**Maximum zone-centre phonon frequency without LO shift among crystals of space group I4mm that contain gold**

Among 8 crystals of space group I4mm that contain gold, the one sought has a maximum zone-centre phonon frequency without LO shift of 223.71 cm⁻¹, allowing 2.00 cm⁻¹. Its maximum zone-centre phonon frequency without LO shift is obtained candidate by candidate with PET-OMat-S in UPET 0.3.1. From earlier calculations, the volume per atom of every candidate is already known:

```
candidate,volume per atom (Å³)
Cu2Au2BiSb,19.825
Cu2Au2SnSb,18.904
NiCu2AuSn2,16.894
InCu2AuSn2,20.052
GaAuSn,21.366
Fe2Co2Au3,14.357
Cu2AuPdSn2,17.957
Cu2AgAuSn2,18.732
```

For crystals of space group I4mm that contain gold, earlier results show that the maximum zone-centre phonon frequency without LO shift is mostly lower where the volume per atom is larger. This rule guides which candidate comes next. NiCu2AuSn2 comes first. Its maximum zone-centre phonon frequency without LO shift is 217.24 cm⁻¹. With the result too low, Fe2Co2Au3 is chosen for its smaller volume per atom of 14.357 Å³. It returns 225.08 cm⁻¹. This crystal matches the target of 223.71 cm⁻¹ and is the one that was looked for. The search ends after two runs.